### Finding the pressure that gives InNi2 (P6_3/mmc) a set lattice parameter c

We calculate the lattice parameter c of InNi2 (P6_3/mmc) with PET-OMat-S in UPET 0.3.1 at several values of the pressure until it equals 5.208 Å within 0.004 Å. The search is restricted to the settings 0, 1.5, 3, 4.5 and 6 GPa.

First, at 6 GPa, the result is 5.136 Å. So far the value is too low, and pressure usually shortens the lattice parameters. This points to 3 GPa, giving 5.169 Å. A linear estimate puts the target at about −0.5 GPa, so 0 GPa is next and gives 5.207 Å. This matches 5.208 Å within the tolerance. The search ends after three runs.

Each run described so far appears below, first to last.

```
pressure (GPa)	c (Å)
6	5.136
3	5.169
0	5.207
```